A crystal with the target bulk modulus among crystals of space group R-3m

I looked for a crystal among 13 crystals of space group R-3m with a bulk modulus of 158.8 GPa, within 7.0 GPa, calculating the bulk modulus for one candidate at a time with rev-vdW-DF2 in CP2K.

For reference, the candidates and their volume per atom, known from earlier calculations, are:

| candidate | volume per atom (Å³) |
|---|---|
| CaHfAs2 | 22.801 |
| Zr2Si | 21.493 |
| GeSn | 30.787 |
| SrHfN2 | 14.282 |
| ScInN2 | 12.198 |
| SiGe | 22.027 |
| Hf3TiTe8 | 30.942 |
| ScGaN2 | 10.557 |
| CdBr2 | 29.740 |
| Sb2S3 | 24.629 |
| CdCl2 | 25.448 |
| CdI2 | 37.277 |
| CsSr4 | 60.217 |

I picked the next candidate using a trend seen in earlier results for crystals of space group R-3m, where those with a larger volume per atom mostly have a lower bulk modulus. The first candidate is GeSn, whose bulk modulus comes out as 40.2 GPa. Because this is too low, I picked ScGaN2 next, with a smaller volume per atom (10.557 Å³). The calculation yields 204.3 GPa. A linear estimate from the last two points gives a volume per atom of about 16.166 Å³, so I chose SrHfN2, whose volume per atom of 14.282 Å³ is the nearest among the remaining candidates. This gives 159.3 GPa. With this result, the crystal meets the target value 158.8 GPa, and no further candidates were needed.